Aim: find which of 11 films with (010) faces has an electron affinity of 3.06 eV, within 0.05 eV. The electron affinity is calculated with HSE06@PBE in GPAW, one candidate at a time. The crystal structures were relaxed beforehand with PBEsol, a different method.

For each candidate, earlier calculations provide the band gap. These values are listed below.

| candidate | crystal structure | film | band gap (eV) |
|---|---|---|---|
| KCSN(010) | Pbcm | 13.1 Å | 5.3 |
| MgCd3Se2S2(010) | Cm | 4.2 Å | 3.2 |
| Ga5As3P2(010) | Cm | 7.9 Å | 1.7 |
| PbCO3(010) | – | 8 Å, O at the surface | 5.1 |
| MgCd2HgSe4(010) | Cm | 8.6 Å | 2.2 |
| Ta2O5(010) | Cmmm | 6.5 Å | 3.8 |
| Bi3SbTe3S3(010) | Cm | 4.2 Å | 2.4 |
| YTaO4(010) | P2_1/c | 9.9 Å | 5.5 |
| Si5Ge(010) | Imm2 | 11.6 Å, H-capped | 1.6 |
| Al3AsP2(010) | Imm2 | 11.7 Å | 1.7 |
| Si3Ge2Sn(010) | Imm2 | 4.0 Å, H-capped | 2.2 |

For films with (010) faces, earlier results link band gap and electron affinity. A larger band gap mostly comes with a smaller electron affinity. The choice below follows this. The first candidate, KCSN(010), gives 1.35 eV. This is too low. The next choice is Ga5As3P2(010), whose band gap is smaller, at 1.7 eV. It gives 3.78 eV. A linear estimate places the target near a band gap of 2.8 eV. The next candidate is Bi3SbTe3S3(010) (2.4 eV), the closest of those remaining, with a result of 3.19 eV. Too high. So the next candidate has a larger band gap. This is Ta2O5(010), at 3.8 eV. Result: 3.03 eV. This crystal is the one sought. The search ends.